Our question concerns NiPtGe2 (Pmc2_1): what strain along [010] under uniaxial stress brings its uniaxial stress to 1.2 GPa, give or take 0.2 GPa? To find out, we run PET-OMat-S calculations in UPET. You are limited to the settings -2.4, -1.2, +1.2 and +2.4 %, and no runs can be made at values in between.

The first calculation, at -2.4 %, yields -2.6 GPa.

Our current result is too low, and we know that more stretching needs more tensile stress. This tells us which side of the range to search, and the next run, with -1.2 %, gives -1.3 GPa.

The linear estimate based on the last two runs is about +1.1 %. Since +1.2 % is the nearest setting we have, we run there and find 1.3 GPa.

This lies within the tolerance of the target, so the search ends here.